To find a crystal among 14 crystals of 5 elements with a Young's modulus of 156.2 GPa (within 5.0 GPa), candidates were calculated one after another at the PBEsol level using the unnamed plane-wave code. The formation energy of each candidate is known from earlier calculations and is listed in the following table.

<table>
<tr><th>candidate</th><th>structure</th><th>formation energy (eV/atom)</th></tr>
<tr><td>Y2Cu2SeSO2</td><td>Imma</td><td>−2.0593</td></tr>
<tr><td>CaCu2SiSeS3</td><td>Cm</td><td>−0.8454</td></tr>
<tr><td>SrCaHfTiO6</td><td>Pmm2</td><td>−3.2756</td></tr>
<tr><td>Al2Ga2Sb2PN</td><td>P2</td><td>−0.1374</td></tr>
<tr><td>Ba2SrCaLi4Bi4</td><td>C2/m</td><td>−0.8694</td></tr>
<tr><td>MgZnCd2TeSe3</td><td>P1</td><td>−0.6761</td></tr>
<tr><td>Al3Ga2InAs2P4</td><td>Cm</td><td>−0.4049</td></tr>
<tr><td>BaGaBO3F2</td><td>P-62c</td><td>−2.8496</td></tr>
<tr><td>Zn2Cd2TeSe2S</td><td>P3m1</td><td>−0.5336</td></tr>
<tr><td>Ti2Al2Cu2PtIr</td><td>P-4m2</td><td>−0.6898</td></tr>
<tr><td>YScAlGaN4</td><td>Cm</td><td>−1.1969</td></tr>
<tr><td>BaSrZrTiO6</td><td>F-43m</td><td>−3.2930</td></tr>
<tr><td>Y4Cu4SeS3O4</td><td>I4mm</td><td>−2.0815</td></tr>
<tr><td>Mg3CdSiSnO8</td><td>R3m</td><td>−2.2515</td></tr>
</table>

In earlier results for crystals of 5 elements, crystals with a higher formation energy mostly had a lower Young's modulus, which guides the selection here.

We began with Y2Cu2SeSO2, whose Young's modulus comes out as 110.5 GPa.

With the result below the target, we turned to BaGaBO3F2, whose formation energy of −2.8496 eV/atom is lower, and found 101.8 GPa.

Contrary to the rule of thumb, the result for BaGaBO3F2 moved away from the target, which shows that the formation energy alone does not determine the outcome. Since the result falls short of the target, we moved to a lower formation energy and calculated BaSrZrTiO6 (−3.2930 eV/atom), obtaining 251.8 GPa.

On a linear estimate, the target should be met at a formation energy near −3.0104 eV/atom. SrCaHfTiO6, with a formation energy of −3.2756 eV/atom, is the nearest of the remaining crystals and gives 156.6 GPa.

As this value agrees with 156.2 GPa within the tolerance, this is the crystal sought, and the search ends here.